The search covers 9 crystals of space group C2 that contain sulfur and seeks an effective electron mass of 0.255 mₑ, within 0.020 mₑ. Each step is one r2SCAN calculation in the unnamed plane-wave code. Each candidate's band gap, as found in earlier calculations, is given in the table.

```
candidate   band gap (eV)
Al2Cu2TeS3           1.62
Sn2Se3S              1.82
Li2In2SeS3           2.50
Al2Cu2SeS3           2.02
Cu2B2SeS3            1.80
Lu4S5O               2.74
AlGaP2S8             2.33
Li2Ga2Se3S           2.89
Sn4Se7S              1.75
```

In earlier results for crystals of space group C2 that contain sulfur, band gaps and effective electron masses mostly rise together. A larger band gap thus suggests a larger effective electron mass.

First candidate: Sn2Se3S, with 0.294 mₑ. Too high, so next a crystal with a smaller band gap: Sn4Se7S, at 1.75 eV. It gives 0.281 mₑ. To lower the result, the next crystal has a smaller band gap: Al2Cu2TeS3, 1.62 eV, giving 0.271 mₑ. The search is over: this is the crystal sought. Total: three runs.